Here we look for a crystal with a band gap of 0.778 eV, within 0.080 eV, among 10 crystals that contain gallium. One candidate at a time is calculated with PBE+D3(BJ) using CP2K 2026.2. The structures used here were relaxed beforehand with a different method, PBE. The mean atomic mass of each candidate is already known, as listed in the table below.

```
candidate      structure  mean atomic mass (u)
AlGa2N3               Cm                 34.74
AlGaIn2N4             Pm                 47.80
Ga2CS                R3m                 45.88
Ga2In2SbAs3           Pm                 89.45
AlGa2In3As3P3       P31m                 69.05
AlGa5N6               Cm                 38.30
Ga2In2SbN3            Pm                 66.61
AlGaPN              Pmm2                 35.42
Al6GaAs7             R3m                 54.00
Ga2In2SbP3            Pm                 72.97
```

Among crystals that contain gallium, those with a higher mean atomic mass have mostly shown a smaller band gap in earlier results. That rule guides the choice here. The first candidate is AlGa2In3As3P3, and its band gap comes out as 0.000 eV. That falls short, so the next candidate is AlGaIn2N4, with a lower mean atomic mass of 47.80 u. Its result is 0.816 eV. This is the crystal we were looking for, so the search is finished.